# Matching a target Debye temperature within crystals of space group P4mm

Target: a Debye temperature of 317.25 K, within 9.00 K. Candidates: 11 crystals of space group P4mm. Each is calculated in turn with PET-OMat-S in UPET.

Known mean atomic masses of the candidates:

```
candidate,mean atomic mass (u)
Ti5Al10Co,35.51
TiAlCoIr,81.50
VAlCoCu,50.10
Al2Ni2PtRu,77.92
Mg2Fe3Co3C2,41.70
AlNiCuW,83.27
CoNi3Pt4,126.92
Ti2ZnPd,66.88
CuPtIrRu,137.98
TiTaCuRu,98.36
TaCr2WN2,82.80
```

Earlier results cover crystals of space group P4mm. Within this group, the Debye temperature is mostly lower when the mean atomic mass is higher. This trend guides the next choice.

The first calculation is for TiTaCuRu. The result is 344.93 K.

Too high. The next pick is CoNi3Pt4, whose mean atomic mass is higher, at 126.92 u. It gives 315.03 K.

This crystal is the one sought. The search ends after two runs.